## Search among crystals that contain sulfur for a set density

This entry records a search among 8 crystals that contain sulfur for one with a density of 3.3 g/cm³, within 0.1 g/cm³. Candidates are calculated one after another with HSE06, using VASP.

The table below gives the known mean atomic mass of every candidate.

| candidate | structure | mean atomic mass (u) |
|---|---|---|
| Mg3ZnTeSe2S | Amm2 | 57 |
| LaAuS2 | Pnnm | 100 |
| NaGaS2 | I-42d | 39 |
| LiAlS2 | I-42d | 25 |
| CuBSeS | P-4 | 46 |
| Pb2SeS | P4/nmm | 131 |
| ScCuS2 | R-3m | 43 |
| CdCu2SnSe2S2 | Pc | 73 |

In earlier results for crystals that contain sulfur, those with a higher mean atomic mass have mostly had a higher density. This trend, which holds for crystals that contain sulfur, is used to guide the choice. The first candidate is NaGaS2, with a density of 2.8 g/cm³. Since this lies below the target, the next candidate is CuBSeS, with a higher mean atomic mass of 46 u. It gives 5.0 g/cm³. A linear estimate from the last two results points to a mean atomic mass of roughly 41 u. The closest remaining candidate is ScCuS2, at 43 u, which gives 3.3 g/cm³. That matches the target of 3.3 g/cm³, and the search stops after three runs.